**A chosen volume per atom for PtRu7 (Fmm2), reached by varying the strain along [010] under uniaxial stress**

At which strain along [010] under uniaxial stress does the volume per atom of PtRu7 (Fmm2) reach 13.67 Å³, within 0.01 Å³? Calculations with r2SCAN in VASP should answer this. The available settings are -2, -1, 0, +1 and +2 %, and no others.

A first run at 0 % comes out at 13.74 Å³. We are too high at the moment. Since stretching a crystal usually gives it more volume, -2 % is the sensible next step. It comes out at 13.61 Å³. Drawing a straight line through the last two results gives roughly -1.1 %. The nearest setting we can use is -1 %, and it gives 13.67 Å³. That is within the tolerance, so the search stops here.